For Sr2TiO4 (I4/mmm), we seek the biaxial strain in the (001) plane that yields a minimum direct gap of 2.26 eV to within 0.01 eV, by means of WC calculations in SIESTA. The settings considered here are limited to -3, -2, -1 and 0 %.

The first calculation, at 0 %, gives 2.14 eV. The starting setting lay at the end of the available range and produced a value that was too low. Only settings on one side are thus admissible, and -2 %, tested next, gives 2.22 eV. A linear estimate based on the last two runs places the target near -3.0 %. The closest setting available is -3 %, which yields 2.26 eV. This value meets the target within the tolerance, and no further calculations are required.